Setting the mean nearest-neighbour distance of NbMnS4 (Amm2) by variation of biaxial strain in the (100) plane

Task: find the biaxial strain in the (100) plane at which NbMnS4 (Amm2) has a mean nearest-neighbour distance of 2.390 Å (tolerance 0.001 Å). Calculations are run with rev-vdW-DF2 in VASP. Calculations can be carried out at 0, +0.8, +1.6 and +2.4 % and at no other settings.

The first run is made at +2.4 %. Result: 2.401 Å. Result so far: too high. It is known that stretching a crystal usually moves its atoms apart. Accordingly, +1.6 % was run next and gave 2.395 Å. The last two runs, joined by a straight line, put the target near +0.93 %. At +0.8 %, the nearest available setting, 2.390 Å is obtained. This falls within the tolerance, so no further settings were tried.

The runs are summarised in the following table, in order of execution.

<table>
<tr><th>strain (%)</th><th>mean nearest-neighbour distance (Å)</th></tr>
<tr><td>2.4</td><td>2.401</td></tr>
<tr><td>1.6</td><td>2.395</td></tr>
<tr><td>0.8</td><td>2.390</td></tr>
</table>